### Screening films that contain germanium for a chosen electron affinity

To find the crystal among 10 films that contain germanium whose electron affinity is 6.089 eV, within 0.100 eV, the candidates were calculated one by one with the unnamed plane-wave code at the PBEsol level. From earlier calculations, the band gap is available for every candidate, as shown in the following table.

| candidate | crystal structure | film | band gap (eV) |
|---|---|---|---|
| SiGeSn(11-20) | P3m1 | 8.3 Å, H-capped | 0.98 |
| K2Ge2Pb2O7(10-10) | P-3 | 10.0 Å | 2.48 |
| SiGe2Sn(11-20) | P3m1 | 4.1 Å, H-capped | 2.49 |
| SiGeO4(100) | C2/m | 8.7 Å | 0.27 |
| Ge2SnC3(010) | Imm2 | 5.0 Å, H-capped | 2.50 |
| Zn2GeSnAs4(100) | I-4 | 14.4 Å | 0.44 |
| Si3Ge(11-20) | R3m | 7.8 Å, H-capped | 1.09 |
| GeSn2N4(010) | P2_1/m | 6.6 Å | 0.42 |
| SiGe(110) | C2/c | 9.9 Å, H-capped | 1.27 |
| GeTe(001) | P4/nmm | 8.8 Å | 0.38 |

Earlier results for films that contain germanium show that those with a larger band gap mostly have a smaller electron affinity, and this trend was used to guide the choice of candidates. The search begins with SiGeSn(11-20), for which the calculation gives 3.545 eV. This is too low, so the next candidate should have a smaller band gap: SiGeO4(100), with a band gap of 0.27 eV, which gives 6.133 eV. This is close enough to the target of 6.089 eV, so this crystal is the one that was sought, found after two runs.